**Adjusting biaxial strain in the (001) plane to reach a chosen mean nearest-neighbour distance in HgSe (zinc blende)**

I wanted to find the biaxial strain in the (001) plane at which the mean nearest-neighbour distance of HgSe (zinc blende) reaches 2.6846 Å, within 0.0005 Å, using r2SCAN calculations in VASP. I can only run calculations at the following settings: -0.75, 0, +0.75 and +1.5 %.

At 0 %, the first result was 2.6818 Å.

At this point the result is too low. I know that stretching a crystal usually moves its atoms apart, so the next setting to try is +0.75 %. It gave 2.6847 Å.

The result lies within the tolerance of the target, so no further runs are needed.